Target: a minimum direct gap of 3.725 eV for KScHf2O6 (Amm2), within 0.005 eV. Calculations with PBEsol in VASP search over pressure. Runs can be made at 0, 2.5, 5 and 10 GPa and at no other settings.

Run one: 5 GPa, with 3.764 eV.
The value exceeds the target, and the right direction is not yet clear. At 0 GPa, the result is 3.710 eV.
A linear estimate from the last two runs puts the target near 1.4 GPa. The closest setting, 2.5 GPa, yields 3.737 eV.
The search ends without a match. The target of 3.725 eV falls between the results for 0 GPa and 2.5 GPa, both outside tolerance. 2.5 GPa comes closest with 3.737 eV, and linear interpolation puts the target at about 1.4 GPa.